Calculations with CHGNet 0.3.0 in the chgnet package are used to find the pressure at which Mo2C (Pbcn) has a lattice parameter a of 4.7482 Å, within 0.0004 Å. The set of permitted settings is limited to 0, 2.5, 5 and 7.5 GPa.

The first run, at 0 GPa, gives 4.7561 Å. 2.5 GPa is chosen next because the value is too high and pressure usually shortens the lattice parameters. The calculation returns 4.7509 Å. The last step went the right way but not far enough. The next run goes further, to 5 GPa, and gives 4.7499 Å. Drawing a straight line through the last two results puts the target near 9.3 GPa. The next run uses 7.5 GPa and gives 4.7481 Å. This value is close enough to the target, and the search stops here.